At which thickness of a film with (0001) faces does the electron affinity of GaInO3 (R-3) reach 4.637 eV, to within 0.002 eV? Calculations with WC in SIESTA can answer that. Before these calculations, the crystal structures had been relaxed with PBE. Runs are possible at 4.8, 9.5, 14.3 and 19.1 Å, and at no other settings.

To begin with, a calculation at 14.3 Å yields 4.642 eV. Too high, then. To learn which way the value moves, a second calculation at 19.1 Å follows, and it yields 4.720 eV. That move led away from the target. Turning around, a run at 4.8 Å yields 4.049 eV. The target lies between the results at 4.8 Å and 14.3 Å, so the next run is at 9.5 Å, between the two. It gives 4.638 eV. Close enough: the search is complete.